**Selection of a crystal with a specified band gap from crystals that contain barium**

It was to be determined which of 12 crystals that contain barium has a band gap of 1.75 eV within 0.10 eV. Candidates were calculated one after the other using GPAW 26.7.0 at the PBEsol level. Prior to these calculations, the structures were relaxed with PBE.

The mean atomic mass, already known for each candidate, is listed in the following table.

```
candidate          structure  mean atomic mass (u)
BaMg2Sb2               P-3m1                  85.9
Ba3CaP2O              P4/mmm                  75.7
BaSrHfTiO6               I-4                  54.7
BaYAs                 I4/mmm                 100.4
Ba2SrSn3O9             P-3m1                  57.5
BaNaHfBiO6             F-43m                  64.4
Ba2LaIrO6              Fm-3m                  70.2
BaZrO3      cubic perovskite                  55.3
Ba2RuSnO6             P4/mmm                  59.0
BaSr2Ti3O9              Cmmm                  40.0
BaTiO3      cubic perovskite                  46.6
BaSr2Ru3O9              Cmmm                  50.7
```

For crystals that contain barium, it was found earlier that the band gap is mostly smaller where the mean atomic mass is higher. This trend is used in selecting candidates. The calculations began with BaYAs, whose band gap came out as 0.00 eV. Since the last result was too low, a candidate with a lower mean atomic mass was taken. For Ba2LaIrO6 (70.2 u), 0.00 eV was obtained. A result below the target was obtained, so BaTiO3 was selected, having a lower mean atomic mass of 46.6 u. The calculation gave 1.70 eV. This crystal is therefore the one that was sought, and the search is ended.